We want the pressure at which the lattice parameter c of HfPdWSi (Pmmm) comes to 4.3413 Å, give or take 0.0040 Å, and we are finding it with PBE in VASP. The available settings are 0, 2.5, 5 and 10 GPa, and nothing in between can be run.

Starting from 0 GPa, we get 4.3807 Å.
Our current value is too high, and pressure usually shortens the lattice parameters. That tells us which side to search, so the next setting was 5 GPa, giving 4.3403 Å.
That is within the tolerance, so the search ends here after two runs.
Between the runs, the value would hit exactly 4.3413 Å at roughly 4.88 GPa, going by interpolation.